To find the biaxial strain in the (100) plane that gives LuNbSi2O8 (I-4m2) a volume per atom of 11.254 Å³ (within 0.040 Å³), I ran CP2K 2026.2 with PBE at several settings. We can only run it at 0, +1.2, +2.4 and +3.6 %.

The starting point was 0 %, which gave 11.142 Å³. So far the value is too low. Since stretching a crystal usually gives it more volume, the next setting should be +2.4 %. It gives 11.550 Å³. A straight line through the two latest results hits the target near +0.7 %. The nearest setting is +1.2 %, and there the result was 11.345 Å³. Neither 0 % nor +1.2 % is within the tolerance, though 11.254 Å³ lies between their results. They are neighbours, so nothing is left to try. The nearer one is +1.2 %, at 11.345 Å³. A linear estimate gives about +0.7 %.